This run series determines the biaxial strain in the (010) plane at which the band gap of AlGa6InN8 (Pm) reaches 1.545 eV, within 0.020 eV. Each run is a PBEsol calculation in VASP 6.6.1. Calculations are restricted to the settings -1, -0.5, 0, +0.5 and +1 %.

The first run is at 0 %. It gives 1.464 eV. The first value falls short of the target. To find the direction, a second run is made at +1 %. Its result is 1.308 eV. Fitting a straight line to the last two runs gives an estimate of -0.52 %. The run is made at -0.5 %, the nearest available setting. The result is 1.539 eV. The result matches the target of 1.545 eV within the tolerance. No further runs are needed.